The question: at which pressure does the lattice parameter a of W3Mo5N8 (P-6m2) reach 2.8227 Å, within 0.0020 Å? Calculations with PBEsol in VASP 6.6.1 answer it. Only the settings 0, 5, 10 and 20 GPa are open to us.

The search starts at 0 GPa, which gives 2.8344 Å. So far the value is too high. We know that pressure usually shortens the lattice parameters. The search therefore moves to 10 GPa. The result is 2.8096 Å. Fitting a straight line to the last two runs gives about 4.7 GPa. So the next run is at 5 GPa. It gives 2.8217 Å. That result is close enough to the target of 2.8227 Å. The search stops here.